Which of 10 crystals of space group P6_3/mmc has a density of 12.02 g/cm³, within 0.20 g/cm³? Candidates were calculated one at a time using r2SCAN in the unnamed plane-wave code.

The mean atomic mass was known for each candidate in advance:

```
candidate,mean atomic mass (u)
Hg,200.59
MgH,12.66
MoS2,53.36
KBr,59.50
KCl,37.27
KF,29.05
PbS,119.63
CsTi3,69.13
BeTe,68.31
KI,83.00
```

Earlier results for crystals of space group P6_3/mmc showed that those with a higher mean atomic mass mostly had a higher density. This trend was used to choose the next candidate.

1. Run one was done for KCl and gave 1.60 g/cm³.
2. With the result too low, the search moved to a higher mean atomic mass: Hg (200.59 u), which gave 12.11 g/cm³.

The requirement was met, and no further crystals were examined.